Among 14 crystals that contain copper, a crystal with a longitudinal speed of sound of 5.07 km/s, within 0.08 km/s, was sought by calculating the longitudinal speed of sound of one candidate after another with PET-OMat-S+D3(BJ) in UPET 0.3.1.

The table below lists the candidates together with their volume per atom, taken from earlier calculations.

```
candidate         structure  volume per atom (Å³)
In4Cu4Te3SeS4            P1                  24.4
ZnInCuSe3                Cm                  23.8
Cu2S           antifluorite                  13.6
Cu4SiCS6                 C2                  17.3
InCuTeS                  P1                  25.0
TaCu3SeS3               R3m                  20.1
K2CuCl4              P4/mmm                  28.4
Ga5CuS8               P-42m                  20.2
Cu3SbS3                 R3c                  17.2
In2CuAsTe2            I-4m2                  29.4
In5CuSe4S4             Cmm2                  25.8
Cu2HgSiTe4             Ama2                  27.5
GaCuW2O8                 P2                  11.0
GaInCu2O4              R-3m                  12.5
```

Earlier results for crystals that contain copper show that those with a larger volume per atom mostly have a lower longitudinal speed of sound, and this trend guided the choice. The initial candidate, ZnInCuSe3, has a calculated longitudinal speed of sound of 4.01 km/s. The result lies below the target, and the search moves to a smaller volume per atom. For Cu3SbS3 (17.2 Å³) the calculation yields 3.61 km/s. The outcome for Cu3SbS3 runs counter to the expected trend, so the volume per atom cannot be the sole guide. As the value is below the target, GaCuW2O8 is chosen next for its smaller volume per atom of 11.0 Å³, and it gives 5.65 km/s. The straight line connecting the two most recent results reaches the target at a volume per atom of about 12.8 Å³, so GaInCu2O4, with 12.5 Å³, is calculated next. It gives 5.46 km/s. Too high a value calls for a larger volume per atom, so Cu2S, with 13.6 Å³, follows and gives 5.04 km/s. This crystal is therefore the one that was sought, and the search ended there.